**Fermi velocity of NiRu3 (Pmmm) as a function of pressure**

Calculations with PW91 in GPAW were used to find the pressure that brings the Fermi velocity of NiRu3 (Pmmm) to 3.901 ×10⁵ m/s within 0.005 ×10⁵ m/s. The calculations used crystal structures that had been relaxed with PBEsol. Within this data set, the setting takes the values 0, 2.5, 5 and 7.5 GPa only.

A first run was made at 0 GPa. It gives 3.794 ×10⁵ m/s.

An end setting was used first and its value is too low. Only one side is left to search, and 5 GPa comes next, with 3.865 ×10⁵ m/s.

A linear estimate based on the last two runs gives about 7.5 GPa. Of the available settings, 7.5 GPa is closest. It yields 3.899 ×10⁵ m/s.

This meets the target within the tolerance, so the search terminates.

The runs are collected below in the order in which they were made.

| pressure (GPa) | mean Fermi velocity (×10⁵ m/s) |
|---|---|
| 0 | 3.794 |
| 5 | 3.865 |
| 7.5 | 3.899 |